Task for TiZn2Pd (Heusler): tune the strain along [110] under uniaxial stress until the volume per atom hits 14.081 Å³, within 0.005 Å³. All runs use PBEsol in GPAW. We can run the calculations only at 0, +0.8, +1.6 and +2.4 %.

Starting point +1.6 %. Result: 14.149 Å³. We know that stretching a crystal usually gives it more volume. With the value too high, the next setting is 0 %, and it returns 14.082 Å³. That lies close enough to 14.081 Å³, and the search ends after two runs.